The question is which of 9 films with (110) faces reaches an electron affinity of 2.2 eV, within 0.1 eV. I compute the candidates one by one with LDA in GPAW. I used structures that had been relaxed beforehand with r2SCAN. Earlier calculations provide the band gap for each candidate, as follows.

| candidate | crystal structure | film | band gap (eV) |
|---|---|---|---|
| K2SiF6(110) | Fm-3m | 11.4 Å | 6.639 |
| RbBr(110) | rock salt | 9.9 Å | 3.556 |
| TiRhAs(110) | half-Heusler | 4.1 Å | 0.237 |
| InAs(110) | zinc blende | 12.9 Å | 0.499 |
| SrCaTe2(110) | P4/mmm | 16.2 Å | 1.679 |
| HfSnS4(110) | Imma | 10.4 Å | 0.973 |
| Cs2PtH3F3(110) | Fmm2 | 12.4 Å | 2.258 |
| Al3SbAs2(110) | – | 12 Å, Sb at the surface | 0.488 |
| SiGe(110) | zinc blende | 4.0 Å, H-capped | 2.182 |

Earlier results for films with (110) faces show that those with a larger band gap mostly have a smaller electron affinity. I used this to choose among the candidates. InAs(110) comes first, and its electron affinity is 4.5 eV. Since the value is above the target, I choose RbBr(110), whose band gap is larger at 3.556 eV. Its result is 2.1 eV. This is the crystal I was looking for.